Using rev-vdW-DF2 in VASP, I went through 14 crystals of space group C2/m one at a time to find one with a minimum direct gap of 2.708 eV, allowing 0.090 eV.

The table below lists the formation energy of each candidate, taken from earlier calculations.

| candidate | formation energy (eV/atom) |
|---|---|
| SnPSe3 | −0.201 |
| GeSnBi4Te8 | −0.217 |
| FeTe2C2N2 | 0.298 |
| WMoTe3Se | −0.256 |
| GaB2N3 | −0.746 |
| GaInBr2Cl2 | −1.003 |
| SnPbCl4 | −1.199 |
| SnPS3 | −0.411 |
| GaAgBr2Cl2 | −0.882 |
| Sn2H2O | −0.339 |
| KGaBr2Cl2 | −1.373 |
| SnPO3 | −1.710 |
| Sc6Te7Se2 | −1.300 |
| MgGeO2 | −1.896 |

For crystals of space group C2/m, a higher formation energy had mostly gone with a smaller minimum direct gap in earlier results. I chose candidates with that in mind.

1. The first candidate was GaAgBr2Cl2, and its minimum direct gap came out as 1.306 eV.
2. Too low, so I moved to a lower formation energy and tried MgGeO2, whose formation energy is −1.896 eV/atom. The result was 2.653 eV.

The result was within the tolerance, so the search among the crystals ended here after two runs.